Which of 10 crystals that contain hafnium has a band gap of 4.325 eV, to within 0.200 eV? Each candidate is calculated in turn with PBEsol in SIESTA.

Previously calculated values of the formation energy are as follows for each candidate.

| candidate | structure | formation energy (eV/atom) |
|---|---|---|
| Hf2Ti2N3 | R3m | -1.7974 |
| ZrHf3O8 | Pmm2 | -3.6674 |
| Ba3Hf2SnO9 | P-3m1 | -3.1802 |
| Sr2ZrHfO6 | I4/m | -3.5623 |
| Zr4Hf2P5C | P3m1 | -1.3248 |
| HfPbSO2 | P4/mmm | -2.1129 |
| Ca3HfAs2C | P-6m2 | -0.5142 |
| Hf2Ta3C5 | R-3m | -0.9006 |
| NaCaHfNbO6 | F-43m | -3.0438 |
| Cs2HfF6 | P-3m1 | -3.6620 |

For crystals that contain hafnium, previous results suggest that the band gap is mostly smaller when the formation energy is higher, and the candidates are chosen with this in mind.

1. The first calculation, for Zr4Hf2P5C, gives a band gap of 0.000 eV.
2. Since this lies below the target, the next candidate is Ba3Hf2SnO9, with a lower formation energy of -3.1802 eV/atom. It gives 4.255 eV.

With this result the crystal sought has been found, and the search ends.